Finding the biaxial strain in the (001) plane that gives GaAlP2 (P-4m2) a target minimum direct gap

At which biaxial strain in the (001) plane does the minimum direct gap of GaAlP2 (P-4m2) reach 1.698 eV, within 0.004 eV? We answer this with PBE calculations in FLEUR MaX-R8.1. We can only run the calculation at the following settings: -1, -0.5, 0, +0.5 and +1 %.

The first run, at -1 %, gives 1.750 eV. The first run used a setting at one end of the range, and its value came out too high. That leaves only settings on one side, so the next run uses 0 %, which gives 1.715 eV. Fitting a straight line through the last two results gives about +0.49 %. The next run is at +0.5 %, as close as we can get, and it gives 1.696 eV. With this, we are within the tolerance of the target, and no further runs are needed.